### How to set the pressure so that TiWC (P3m1) reaches a chosen lattice parameter c

We want the pressure at which TiWC (P3m1) has a lattice parameter c of 4.7634 Å, give or take 0.0030 Å. The runs below use PBEsol in VASP. The settings available are 0, 2.5, 5 and 10 GPa. No other values can be run.

A first calculation at 0 GPa comes out at 4.7924 Å. The value so far is too high. Since pressure usually shortens the lattice parameters, the next setting to try is 5 GPa, and that gives 4.7615 Å. That is within the tolerance, so the search stops here.